Crystals that contain tungsten: locating a target formation energy

Exercise: which of 9 crystals that contain tungsten has a formation energy of -0.20 eV/atom, within 0.02 eV/atom? The formation energy is calculated one candidate at a time with PBEsol in GPAW. Each candidate's mean atomic mass, known in advance, is given below.

```
candidate,mean atomic mass (u)
Ta3Ru5W2 (P4/mmm),142
ZnWSe4 (P2/c),94
TiWN (P4/nmm),82
TiTaWC3 (C2/c),75
NbWMo2 (Imm2),117
VWSi4 (Cmmm),58
Ta3WMo2 (Amm2),153
NbWCN (P4/mmm),76
Zr2V3W4Mo (Cmm2),117
```

Earlier results for crystals that contain tungsten show that those with a higher mean atomic mass mostly have a higher formation energy. This guides the choice of the next candidate. The first candidate is Ta3WMo2. Its formation energy comes out as -0.09 eV/atom. The value exceeds the target, so the choice moves to a lower mean atomic mass. Ta3Ru5W2 (142 u) gives -0.08 eV/atom. Contrary to the expected trend, Ta3Ru5W2 lies further from the target. The mean atomic mass alone does not decide the outcome, and we proceed. Since the value is too high, we look for a lower mean atomic mass. NbWMo2 has 117 u. It gives -0.09 eV/atom. The result exceeds the target. We therefore choose ZnWSe4, whose mean atomic mass is lower (94 u), and obtain -0.20 eV/atom. The result for ZnWSe4, -0.20 eV/atom, satisfies the condition. The search ends after four runs.